### Finding the biaxial strain in the (001) plane at which CsCdCl3 (cubic perovskite) has the required density

This section looks for the biaxial strain in the (001) plane at which the density of CsCdCl3 (cubic perovskite) is 4.064 g/cm³, within 0.020 g/cm³. All runs use SevenNet-l3i5+D3(BJ) in SevenNet. Calculations can be carried out only at the following settings: -3, -1.5, 0, +1.5 and +3 %.

At +1.5 %, the first run gives 3.916 g/cm³. It is known that stretching a crystal usually lowers its density. With the current value too low, the search moves to −1.5 %, and the run returns 4.070 g/cm³. This is within the tolerance of the target, and the search ends.